This entry seeks the biaxial strain in the (010) plane at which AlInB2N4 (Pm) has a minimum direct gap of 0.709 eV. A deviation of 0.050 eV is accepted. The runs use r2SCAN in VASP 6.6.1. Only the settings 0, +1, +2 and +3 % are available for runs.

Starting at 0 % gives a value of 1.298 eV. The first setting tried was the outermost one available. The value it produced was too high. Only one direction is left open. The next run uses +2 % and returns 0.832 eV. The last step fell short. Going on to +3 % gives 0.602 eV. The results for +2 % and +3 % straddle 0.709 eV. The two settings are neighbours, so no setting lies between them. Neither result is close enough. The closest setting is +3 %, with a value of 0.602 eV. The target would be reached at about +2.5 % on a straight line.